The question is which of 10 crystals of four elements has a band gap of 2.770 eV, within 0.070 eV. The band gap is calculated with PBE0@PBE in GPAW 26.7.0, one candidate at a time. The crystal structures were relaxed with rev-vdW-DF2 before these calculations.

For every candidate, the mean atomic mass is already available. The list follows.

```
candidate	mean atomic mass (u)
Pb4TeSeS2 (Pm)	137.4
Mg2CdPbO4 (P4mm)	54.0
HgPI2N (Amm2)	99.9
Ge5Sn3TeSe7 (Pm)	87.5
AlBCO (P3m1)	16.5
Ge8Te2Se5S (Pm)	78.9
Mg2GeSnO4 (Cm)	38.0
W4TeSe5S2 (P3m1)	110.2
WSi2GeO8 (I-42m)	36.7
GePbSeS (Pm)	97.7
```

The choice of candidate relies on earlier results for crystals of four elements. In those results, the band gap is mostly smaller where the mean atomic mass is higher.

1. For W4TeSe5S2, the first candidate, the band gap is 1.446 eV.
2. The last result is too low. A lower mean atomic mass should help, so Mg2CdPbO4 (54.0 u) is calculated. It gives 2.083 eV.
3. The value is too low. The next crystal, AlBCO, has a lower mean atomic mass of 16.5 u. The result is 3.001 eV.
4. The last two results, joined by a straight line, suggest a mean atomic mass of about 25.9 u. WSi2GeO8 is nearest among those left, at 36.7 u. It gives 2.755 eV.

This matches the target of 2.770 eV within the tolerance. The search ends with this crystal.